The aim here is to find the biaxial strain in the (0001) plane at which the mean nearest-neighbour distance of Ag3AsSe3 (R3c) reaches 2.483 Å within 0.001 Å, using r2SCAN calculations in VASP. Runs are available at -1.5, -0.75, 0, +0.75 and +1.5 % and at no other settings, which means the setting in question can only be one of these.

Starting at 0 %, the calculation gives 2.486 Å.

It is known that stretching a crystal usually moves its atoms apart. With the current value too high, this pointed the search toward -0.75 %, and the run there gave 2.483 Å.

This lies within the tolerance, so the search ends here after two runs.